For SrTiO3 (cubic perovskite), which pressure gives a lattice parameter a of 3.8745 Å within 0.0020 Å? Calculations with AM05 in SIESTA answer this. The run grid is fixed at 0, 1.5, 3 and 4.5 GPa. Points between these settings cannot be run.

Run 1 at 0 GPa gives 3.9050 Å. It is known that pressure usually shortens the lattice parameters. The value is too high, so 3 GPa is the next setting. It gives 3.8844 Å. By a straight line through the last two results, the target lies at about 4.4 GPa. Closest setting: 4.5 GPa. It gives 3.8740 Å. That meets the target of 3.8745 Å within the tolerance. No further runs are needed.